This search varies the thickness of a film with (100) faces for Al4GaP5 (I-4). The target mean nearest-neighbour distance is 2.3151 Å, within 0.0020 Å. Each run is a calculation with PBEsol in VASP 6.6.1. Only the settings 4.3, 8.6, 13 and 17.3 Å can be computed.

Start at 4.3 Å. The run gives 2.3021 Å. The value from the first run is too low. That run used an extreme setting, so only one direction is left. We take 13 Å next. The result is 2.3258 Å.

The target lies between the results at 4.3 Å and 13 Å. The next run is at 8.6 Å, between them. It gives 2.3161 Å. This matches 2.3151 Å within the tolerance. The search stops after three runs.

All runs described above are given below, in order.

\begin{tabular}{lr}
\hline
thickness (Å) & mean nearest-neighbour distance (Å) \\
\hline
4.3 & 2.3021 \\
13 & 2.3258 \\
8.6 & 2.3161 \\
\hline
\end{tabular}